At which pressure does the volume per atom of Pt4SiGe (C2/m) equal 16.167 Å³, within 0.020 Å³? The question is answered by PET-OMat-S calculations in UPET. Results may be obtained at 0, 1.5, 3 and 6 GPa, but not at intermediate or other settings.

Starting at 0 GPa, the calculation gives 16.413 Å³.

At this stage the result was too high. It is known that pressure lowers the volume per atom. Accordingly, the search moved to 1.5 GPa, where the calculated value was 16.283 Å³.

Drawing a straight line through the two latest results gives about 2.8 GPa for the target. The run is made at 3 GPa, the nearest available setting, and yields 16.159 Å³.

This result lies within the tolerance, and the search ended.